Target: a band gap of 1.77 eV, within 0.10 eV. The candidates are 12 crystals of space group C2/c that contain nitrogen. Their band gap is calculated one by one with PBE in VASP.

For each candidate, the volume per atom is known from previous calculations. The table collects these values.

| candidate | volume per atom (Å³) |
|---|---|
| Y2C2N4O | 12.0 |
| TiNbVN3 | 9.8 |
| HfTi2N3 | 10.4 |
| Mg3In2N4 | 13.8 |
| Mg3Sc2N4 | 12.8 |
| ScInN2 | 12.3 |
| Hf3NbN4 | 11.5 |
| Sc2AlN3 | 10.6 |
| Mg3Al2N4 | 11.1 |
| YScAlN3 | 11.8 |
| Mg3Ga2N4 | 11.7 |
| HfNb3N4 | 10.9 |

Earlier results for crystals of space group C2/c that contain nitrogen show a trend. Those with a larger volume per atom mostly have a larger band gap. This guides the choice. The rule applies only to crystals of space group C2/c that contain nitrogen. First candidate: YScAlN3. The calculation gives 0.59 eV. Too low. The next pick is Mg3Sc2N4, whose volume per atom is larger, at 12.8 Å³. The result is 1.80 eV. The match is found. The search ends here, after two runs.